### On the biaxial strain in the (010) plane needed for a given density in AlNiCu2 (P2/m)

For AlNiCu2 (P2/m), the aim is a density of 7.478 g/cm³, within 0.010 g/cm³, and the biaxial strain in the (010) plane needed for it is sought through calculations with PBEsol in VASP. Runs could be performed at 0, +1.2, +2.4 and +3.6 % and at no other settings.

A first calculation at 0 % gives 7.566 g/cm³.
The value so far was too high. Since stretching a crystal usually lowers its density, the next run moved to +1.2 %, which gave 7.480 g/cm³.
The result falls within the tolerance, which concluded the search.